# Finding a target volume per atom among crystals that contain sodium

Among 9 crystals that contain sodium, we look for a volume per atom of 36.8 Å³, within 0.9 Å³. Calculations with vdW-DF2 in SIESTA test the candidates one after another.

The mean atomic mass of each candidate is already known:

```
candidate  structure  mean atomic mass (u)
K5NaS3         P-62m                  35.0
NaCl       rock salt                  29.2
K5NaTe3        P-62m                  66.8
K5NaSe3        P-62m                  50.6
NaICl2O2        Cmcm                  42.1
NaIO2F2         Cmcm                  36.6
NaNbO3           R3c                  32.8
NaCNO            R3m                  16.3
NaHg2         P6/mmm                 141.4
```

We can use a trend here. Earlier results for crystals that contain sodium show that the volume per atom is mostly larger where the mean atomic mass is higher. This points to the next candidate.

The first candidate is NaNbO3. Its volume per atom comes out at 12.8 Å³. The value is below the target. Next is K5NaTe3, with a higher mean atomic mass of 66.8 u. It gives 43.8 Å³. By a straight line through the last two points, the target needs a mean atomic mass near 59.1 u. K5NaSe3 is closest, at 50.6 u, and gives 36.9 Å³. The result matches 36.8 Å³ within the tolerance. The search among the crystals stops here.